For Al2Ru (Fddd), we search for the biaxial strain in the (001) plane that gives a mean nearest-neighbour distance of 2.5583 Å, within 0.0008 Å, using PBEsol as implemented in the unnamed code. We compute this quantity only at -2, -1, 0, +1 and +2 %.

We start at 0 % and obtain 2.5660 Å.
This lies above the target, and one point cannot show how the value changes, so a second run follows at -2 %. It gives 2.5740 Å.
A linear estimate from the last two runs puts the target near +1.9 %, so we run at +2 %, the closest available setting, and obtain 2.5585 Å.
With this value inside the tolerance around the target of 2.5583 Å, the search concludes.